# Target density search across crystals that contain titanium

We go through 13 crystals that contain titanium one at a time, computing the density with r2SCAN+rVV10 in the unnamed code, until one lands within 0.1 g/cm³ of 7.2 g/cm³. Known beforehand for all candidates, the mean atomic mass is:

```
candidate                  mean atomic mass (u)
TiZnO3 (R-3)                              32.25
TiGe2O6 (C222)                            32.12
Ti4SiGe3 (Cm)                             54.68
ZrTiCo2P2 (P-4m2)                         53.15
SrHfTiPbO6 (Pmmm)                         61.72
HfTiSn2O6 (Pmm2)                          55.98
Ba2HfTiO6 (P4mm)                          59.70
Ti3NbMn4 (C2/m)                           57.03
Zr2TiPb3O9 (Amm2)                         66.39
TiGeO3 (cubic perovskite)                 33.70
TiNbSi (P-62m)                            56.29
TiTaRu2 (P2/m)                           107.74
TiNi4SiO8 (F-43m)                         31.34
```

Within crystals that contain titanium, earlier results show that a higher mean atomic mass mostly means a higher density. The search relies on this rule for these crystals only.

First candidate: ZrTiCo2P2. Its density comes out at 6.2 g/cm³. Too low. We pick SrHfTiPbO6 with a higher mean atomic mass of 61.72 u and obtain 7.9 g/cm³. The linear estimate from the last two results points to a mean atomic mass near 58.19 u. The closest remaining candidate is Ti3NbMn4, at 57.03 u. Result: 7.2 g/cm³. That settles it. This crystal is the one sought, found after three runs.